For SiO2 (Fd-3m), we search for the share of Si replaced by Sn that yields a volume per atom of 25.45 Å³ within 0.60 Å³, running r2SCAN calculations in VASP 6.6.1. We restrict the runs to 0, 25, 50, 75 and 100 %, and no intermediate settings are computed.

At 100 %, the first calculation yields 28.78 Å³. With the first run at the edge of the range and its value too high, every remaining candidate lies on one side. The search turns to 75 % and obtains 25.28 Å³. This is within the tolerance of the target value, so the search ends. Interpolation between the runs puts exactly 25.45 Å³ at about 76.2 %.